### Finding the biaxial strain in the (0001) plane that gives V2WMoS8 (P-6m2) the wanted in-plane stress

The aim is to find the biaxial strain in the (0001) plane at which V2WMoS8 (P-6m2) reaches an in-plane stress of 1.7 GPa, to within 0.4 GPa. We use rev-vdW-DF2 calculations, run in VASP 6.6.1. The settings we can compute are limited to -1.5, -0.75, +0.75 and +1.5 %.

To begin with, we calculate at −1.5 % and get −3.9 GPa.
The value so far is too low. Since more stretching needs more tensile stress, the next setting to try is −0.75 %, which gave −1.9 GPa.
The linear estimate from the last two runs is about +0.60 %. The nearest setting we can use is +0.75 %, and it gives 1.8 GPa.
That is within the tolerance, so the search stops here.